### Screening films that contain magnesium for a target ionisation energy

To identify which of 14 films that contain magnesium has an ionisation energy of 5.93 eV, within 0.10 eV, candidates are calculated singly with r2SCAN+rVV10 in VASP. The crystal structures had been relaxed beforehand with r2SCAN.

The table lists the band gap of the candidates, as obtained in earlier calculations.

```
candidate	crystal structure	film	band gap (eV)
Mg2TaN3(010)	C2/m	13.9 Å	0.547
MgZn4S5(11-20)	R3m	7.8 Å	3.212
KMgBi(100)	P4/nmm	12.2 Å	0.747
MgHf2O5(001)	Cmcm	15.5 Å	4.152
MgTe(11-20)	wurtzite	13.7 Å	3.227
MgSiAs2(110)	I-42d	8.4 Å	1.094
MgSe(11-20)	–	8 Å, Se at the surface	3.474
MgSiN2(11-20)	R-3m	4.2 Å	0.830
MgBeHgS3(11-20)	P3m1	5.8 Å	2.448
MgCd2C3N6(010)	C2/m	15.5 Å	2.568
Mg2SeS(110)	P4/mmm	8.0 Å	2.930
MgZnO2(11-20)	P3m1	6.5 Å	2.683
MgSiO3(11-20)	R3c	9.7 Å	4.310
MgPbS2(010)	Pmmn	17.1 Å	1.746
```

Among films that contain magnesium, those with a larger band gap have mostly had a higher ionisation energy in earlier results, and the search uses this as a guide.

The search starts with MgCd2C3N6(010), which gives 5.07 eV. This is below the target, so the next candidate has a larger band gap: MgSe(11-20), with a band gap of 3.474 eV. It gives 6.60 eV. Linear estimation from the last two results places the target near a band gap of 3.077 eV. The closest remaining candidate is MgZn4S5(11-20), at 3.212 eV, which gives 6.41 eV. With the result too high, the search turns to a smaller band gap. MgZnO2(11-20), with 2.683 eV, gives 5.92 eV. This matches the target within the tolerance, so this crystal is the one sought.